A search of crystals that contain gold for a given minimum direct gap

Among 14 crystals that contain gold, one with a minimum direct gap of 1.20 eV, within 0.09 eV, is sought. Calculations use HSE06 in the unnamed plane-wave code, one candidate per run.

The candidates and their mean nearest-neighbour distances, from earlier calculations:

```
candidate     structure  mean nearest-neighbour distance (Å)
InAuS2            I-42d                                2.493
AlGa2Au3O6         C2/m                                1.979
AuSbTe             C2/c                                2.713
NbAuN2             R-3m                                2.061
AlAuTe2           I-42d                                2.665
Ca2AuBrO2          R-3m                                2.281
GaInAu2S4           I-4                                2.378
Ga3AuAs2Se2       P-4m2                                2.474
CdAgAuSiS4          I-4                                2.294
ZnAu2SnSe3S          Cm                                2.449
In2AgAuS4           I-4                                2.498
AlGaAu2O4          R-3m                                1.993
ZnAu2SiSe2S2         C2                                2.290
AlAuSe2           I-42d                                2.460
```

Earlier results for crystals that contain gold mostly pair a larger mean nearest-neighbour distance with a smaller minimum direct gap. The next candidate is chosen on that basis.

First run: AuSbTe, giving 0.86 eV. To raise the value, AlAuTe2 (mean nearest-neighbour distance 2.665 Å, so smaller) is tried: 1.15 eV. This is close enough to 1.20 eV. The crystal sought has been found after two runs.